**A search over the strain along [100] under uniaxial stress for a wanted band gap of Mg2SiGeN4 (Pc)**

At which strain along [100] under uniaxial stress does the band gap of Mg2SiGeN4 (Pc) reach 3.48 eV, within 0.01 eV? This is answered by calculations with PBE in SIESTA 5.4.2. Before these calculations, the crystal structures had been relaxed with PBEsol. The possible settings for a run are limited to 0, +1.2, +2.4 and +3.6 %, so the answer has to be found among these values.

A first calculation at +2.4 % returns 3.43 eV.

The value is too low so far. To learn how it responds, the next run is at +1.2 %, giving 3.48 eV. The result lies close enough to the target of 3.48 eV, and the search stops after two runs.